Tuning the minimum direct gap of Sn4TeS7 (P3m1) by biaxial strain in the (0001) plane

I want to find the biaxial strain in the (0001) plane at which Sn4TeS7 (P3m1) has a minimum direct gap of 0.99 eV, within 0.01 eV. For this, I run r2SCAN-L calculations in VASP. For the structures, I used those obtained earlier by relaxation with r2SCAN+D3(BJ). The protocol allows runs at -1.5, 0, +1.5 and +3 % and at no other settings.

My first calculation is at 0 %, with a result of 1.08 eV. The value is too high, but I do not yet know the direction. At -1.5 %, I obtain 0.99 eV. The run at -1.5 %, with 0.99 eV, meets the target of 0.99 eV. The search is finished after two runs.